To find a degree of spin polarisation near the Fermi level of 38.83 %, within 3.00 %, among 16 crystals that contain palladium, I ran PBEsol calculations in VASP 6.6.1 for one candidate after another. The table below gives the volume per atom of the candidates, taken from earlier calculations.

\begin{tabular}{lrr}
\hline
candidate & structure & volume per atom (Å³) \\
\hline
CeGa2Pd2 & P4/nmm & 18.4 \\
BaMnPd2 & P4/mmm & 20.1 \\
CoCuPdSn & Pmm2 & 14.0 \\
Fe2Ni3Pd3 & Pm & 12.3 \\
Ni6PdPt & Pmm2 & 11.6 \\
Ni5Pd3 & P2/m & 12.1 \\
CoPd4PtSi3 & Pm & 13.6 \\
TiCu2Pd & P4/mmm & 13.4 \\
Fe3Pd & Cmmm & 12.4 \\
Co2Pd & P-3m1 & 12.0 \\
MnCoPd3Pt3 & P-4m2 & 14.1 \\
Fe2Co5Pd3 & P3m1 & 12.0 \\
Co2NiPd & P4/mmm & 11.5 \\
Mn2CoPd & P4/mmm & 12.8 \\
MnPd2As & Heusler & 14.8 \\
MnFeNi3Pd3 & P4mm & 12.5 \\
\hline
\end{tabular}

The choice of the next candidate is guided by earlier results for crystals that contain palladium, in which a larger volume per atom mostly coincided with a lower degree of spin polarisation near the Fermi level. For the first candidate, MnPd2As, the degree of spin polarisation near the Fermi level comes out as 9.99 %. Too low, so Ni6PdPt was next, as its volume per atom of 11.6 Å³ is smaller. The result was 78.72 %. That is too high, so the next candidate should have a larger volume per atom: MnCoPd3Pt3, at 14.1 Å³. It gave 31.64 %. Draw a straight line through the last two points. It reaches the target at a volume per atom of roughly 13.7 Å³. CoPd4PtSi3, at 13.6 Å³, is the closest match left. It gives 40.00 %. With this result, the crystal sought has been found, after four runs.